**Tuning the density of Si5Sn7 (P3m1) by biaxial strain in the (0001) plane**

To find the biaxial strain in the (0001) plane at which Si5Sn7 (P3m1) had a density of 4.579 g/cm³, within 0.010 g/cm³, a series of PBE calculations was run in VASP 6.6.1. Runs could be performed only at -3, -2, -1 and 0 %.

At -2 %, the first run gave 4.713 g/cm³.
The value so far was too high. Since stretching a crystal usually lowers its density, the next run used -1 %, which gave 4.648 g/cm³.
A linear estimate from the last two runs put the target at about +0.1 %, so the next run was made at the nearest available setting, 0 %. It gave 4.583 g/cm³.
The result lay within the tolerance of the target, so the search for 4.579 g/cm³ was complete after three runs.